Calculations with PBE+D3(BJ) in CP2K are used to determine the strain along [100] under uniaxial stress at which AgAu (P4/mmm) has a volume per atom of 16.775 Å³, to within 0.010 Å³. Calculations are available only at the following settings: -3, -1.5, 0, +1.5 and +3 %.

At −1.5 %, the initial run returns 16.865 Å³. The current value is too high, and the physics offers a clear guide here: stretching a crystal usually gives it more volume. Following this, the search turns to −3 %, where the value is 16.770 Å³. This meets the target of 16.775 Å³ within the tolerance, which concludes the search after two runs.